# Which of the crystals that contain aluminium has the wanted Young's modulus?

This example searches 10 crystals that contain aluminium for a Young's modulus of 106.6 GPa, within 6.0 GPa. Using SevenNet with SevenNet-l3i5, we calculate the candidates one by one. Each candidate's formation energy has been calculated before, and the values are summarised below.

| candidate | formation energy (eV/atom) |
|---|---|
| Nb3AlPtMo3 (R3) | -0.310 |
| GaAlSb2 (Pmc2_1) | -0.146 |
| Al2In3As3P2 (Cm) | -0.362 |
| AlGa2P2N (Imm2) | -0.432 |
| Sr4Al3GaGe4 (P-6m2) | -0.491 |
| ScZnAlO4 (Imma) | -2.721 |
| ScAl2InO6 (P-3m1) | -2.768 |
| LaAl2B (P6_222) | -0.227 |
| GaAlP2 (P-4m2) | -0.535 |
| ScZnAlO4 (R3m) | -2.738 |

Among crystals that contain aluminium, earlier results show a general pattern: where the formation energy is higher, the Young's modulus is mostly lower. This helps guide the search.

1. We begin with LaAl2B. Its Young's modulus comes out as 48.7 GPa.
2. As the value falls short of the target, a crystal with a lower formation energy is chosen next. This is GaAlP2, at -0.535 eV/atom, and the result is 104.3 GPa.

For GaAlP2 we obtain 104.3 GPa, which meets the target. In total the search needed two runs.